Which biaxial strain in the (001) plane brings the density of SnTe (rock salt) to 6.440 g/cm³, give or take 0.020 g/cm³? The calculations below, done with PBEsol in VASP, settle it. Settings other than -1, 0, +1 and +2 % could not be run, so only those values are covered.

Starting at 0 %, the result is 6.573 g/cm³.

Here the physics helps: stretching a crystal usually lowers its density. With the current value too high, the search moves to +1 %, giving 6.449 g/cm³. Close enough: the result is within tolerance, and two runs were needed in total.